This entry records a search for the biaxial strain in the (001) plane that brings the volume per atom of NiIrSi2 (Pmm2) to 12.60 Å³, with a tolerance of 0.02 Å³. Each run uses PBEsol in VASP. Calculations are available only at -1, 0, +1 and +2 %.

The initial calculation, at −1 %, returns 12.29 Å³.

At this stage the result is too low. It is known that stretching a crystal usually gives it more volume, so the search moved to 0 %, which gave 12.43 Å³.

On a linear estimate from the two latest runs, the target lies near +1.2 %. The nearest setting is +1 %, giving 12.59 Å³.

This meets the target within the tolerance, so the search is complete after three runs.